### Locating a crystal of specified band gap among crystals of space group P-42_1c

The task is to find, among 8 crystals of space group P-42_1c, one with a band gap of 2.1 eV to within 0.1 eV. Candidates are calculated one by one with PBE in VASP 6.6.1.

For all candidates the mean atomic mass is available in advance:

| candidate | mean atomic mass (u) |
|---|---|
| Na3PSe4 | 52.0 |
| Pd4Se | 100.9 |
| Na3AsTe4 | 81.8 |
| Na3AsSe4 | 57.5 |
| Pd4S | 91.5 |
| Na3PS4 | 28.5 |
| Na3AsS4 | 34.0 |
| Na3SbS4 | 39.9 |

Within crystals of space group P-42_1c, earlier work shows that a smaller band gap is mostly found together with a higher mean atomic mass, and candidates are chosen accordingly.

For Na3AsSe4, the first candidate, the band gap comes out at 0.5 eV. With the result below the target, Na3PS4 follows, having a mean atomic mass of 28.5 u, which is lower. Its result is 2.3 eV. The straight line through the two most recent results meets the target at a mean atomic mass of about 31.7 u. Nearest of the rest is Na3AsS4, at 34.0 u, with a result of 1.5 eV. Outcome: no match found. The results gathered, taken together with the rule that steered the search, place the mean atomic mass of the wanted crystal between 28.5 u and 34.0 u. No remaining candidate has a mean atomic mass in that interval. Closest result: Na3PS4, with 2.3 eV.